Finding the pressure that gives AuSn (NiAs type) the wanted lattice parameter c

This part concerns AuSn (NiAs type). Using revTPSS calculations in VASP 6.6.1, I search for the pressure at which its lattice parameter c is 5.5024 Å, give or take 0.0050 Å. I can only run calculations at the following settings: 0, 1, 2 and 4 GPa.

My first calculation was at 0 GPa. The result is 5.5388 Å.

The value so far was too high. Since pressure usually shortens the lattice parameters, I moved to 1 GPa, on the side this points to, and obtained 5.5246 Å.

Drawing a straight line through the last two results, I estimate the target at roughly 2.6 GPa. I ran the closest available setting, 2 GPa, and got 5.5114 Å.

The change was in the right direction but too small. At 4 GPa, further along, the result is 5.4876 Å.

I found no setting that works. The target of 5.5024 Å falls between the results for 2 GPa and 4 GPa, and there is no available setting between these two. Both results miss the tolerance. The closest is 2 GPa, at 5.5114 Å. Interpolating linearly, I estimate that the target would be reached at about 2.8 GPa.

Below is the full list of my runs up to this point, given in the order I ran them.

<table>
<tr><th>pressure (GPa)</th><th>c (Å)</th></tr>
<tr><td>0</td><td>5.5388</td></tr>
<tr><td>1</td><td>5.5246</td></tr>
<tr><td>2</td><td>5.5114</td></tr>
<tr><td>4</td><td>5.4876</td></tr>
</table>